Worked example: choosing from crystals of space group R3m that contain copper by shear modulus

The task is to find, among 11 crystals of space group R3m that contain copper, a crystal whose shear modulus is 66 GPa within 1 GPa. Each candidate is calculated in turn with EAM, using LAMMPS 22 Jul 2025.

The table below gives the mean nearest-neighbour distance of each candidate, taken from earlier calculations.

| candidate | mean nearest-neighbour distance (Å) |
|---|---|
| AlCu3Ag | 2.6554 |
| TiAl2Cu | 2.7444 |
| Co2Cu2Pt | 2.5366 |
| Co2Cu4Pt | 2.5379 |
| AlNiCu3 | 2.5480 |
| CoCu2Ag2 | 2.6429 |
| Al2CoCu2 | 2.5920 |
| Co2Cu2Ag | 2.5522 |
| CoCu2Ag | 2.5714 |
| Al3Cu3Ag | 2.6570 |
| Co3NiCu | 2.4980 |

Earlier results for crystals of space group R3m that contain copper show that those with a larger mean nearest-neighbour distance mostly have a lower shear modulus. We use this to guide the choice.

For the first candidate, Al3Cu3Ag, we obtain a shear modulus of 30 GPa.

That is too low, so we turn to a crystal with a smaller mean nearest-neighbour distance: Co3NiCu, whose mean nearest-neighbour distance is 2.4980 Å. It gives 66 GPa.

This crystal is therefore the one we wanted, found after two runs.